The aim is to find the shear strain between [110] and [001] at which the minimum direct gap of Ti4PdPt3Sn4 (P-43m) reaches 0.780 eV, to within 0.010 eV. This is determined from calculations with r2SCAN in VASP. The settings open to calculation are limited to 0, +2.25, +4.5 and +6.75 %.

The search begins at 0 %, which gives 0.843 eV.

With the first result too high at an end of the range, only one side of the settings was left to try. Setting +2.25 % came next and yielded 0.773 eV.

The result is within the tolerance, and no further runs are needed.

An interpolation between the runs puts the point of exactly 0.780 eV at roughly +2.02 %.